# Finding a target mean nearest-neighbour distance among crystals that contain lead

The goal is a crystal with a mean nearest-neighbour distance of 2.71 Å. A deviation of up to 0.03 Å is accepted. There are 9 crystals that contain lead to choose from. We calculate them one by one with PBE in VASP 6.6.1.

The table below gives the known mean atomic mass of each candidate.

| candidate | mean atomic mass (u) |
|---|---|
| Pb2Te2SeS (C2/m) | 130.1 |
| Cd3Pb3Se4S2 (P4mm) | 111.6 |
| Cd3PbTe2Se2 (Pm) | 119.7 |
| PbTiO3 (I4/mcm) | 60.6 |
| MgPb2TeSe2 (Immm) | 120.7 |
| SnPb (zinc blende) | 163.0 |
| AgPbOF (P4/nmm) | 87.5 |
| Cd3PbSe4 (R3m) | 107.5 |
| Sr2RuPbO6 (P4/mmm) | 58.0 |

Earlier work on crystals that contain lead shows a trend. A higher mean atomic mass mostly comes with a larger mean nearest-neighbour distance. The next candidate is chosen with this in mind. Pb2Te2SeS is calculated first. It gives 2.80 Å. This lies above the target. We therefore try MgPb2TeSe2, whose mean atomic mass is lower, at 120.7 u. Its result is 2.97 Å. For MgPb2TeSe2, the value moved away from the target, contrary to the rule of thumb. The mean atomic mass alone does not decide the result. We continue. Since the result is too high, AgPbOF comes next. Its mean atomic mass of 87.5 u is lower. The calculation gives 2.52 Å. A straight line through the last two results puts the target at a mean atomic mass of about 101.5 u. Of the crystals left, Cd3PbSe4 comes nearest, with 107.5 u. It gives 2.72 Å. This is the crystal that was looked for. The search took four runs.